# Adjusting share of Br replaced by I to reach a set maximum zone-centre vibration frequency for CuBr (zinc blende)

PBEsol calculations in VASP are used to find at which share of Br replaced by I the maximum zone-centre vibration frequency of CuBr (zinc blende) equals 156.01 cm⁻¹, within 0.60 cm⁻¹. Calculations can be carried out only at the following settings: 0, 25, 50, 75 and 100 %.

A first run at 0 % yields 172.93 cm⁻¹. With the first run at the end of the available range and its result too high, all remaining candidates lie on one side. 25 % is tried next and gives 167.68 cm⁻¹.

From a linear estimate through the last two runs, the target lies near 81 %. The run at 75 %, the closest available, gives 157.14 cm⁻¹. Right direction, but not far enough yet. At 100 %, further along, the result is 155.61 cm⁻¹. That result lies within the tolerance, so the search stops here after four runs.